**The thickness of a film with (110) faces that gives WMo (CsCl type) a chosen mean nearest-neighbour distance**

For WMo (CsCl type), the mean nearest-neighbour distance depends on thickness of a film with (110) faces. The aim is a value of 2.6978 Å, within 0.0060 Å. The calculations are done with PET-MAD-S 1.6 in UPET. The settings at which a calculation may be performed are restricted to 4.5, 9, 13.5 and 17.9 Å.

The first run is at 9 Å. It gives 2.6596 Å.

The result falls short of the target. A second run is needed to find the direction. At 13.5 Å the value is 2.6847 Å.

The result came closer to the target. The next run moves further, to 17.9 Å. It yields 2.6986 Å.

The target is met within the tolerance. That ends the search after three runs.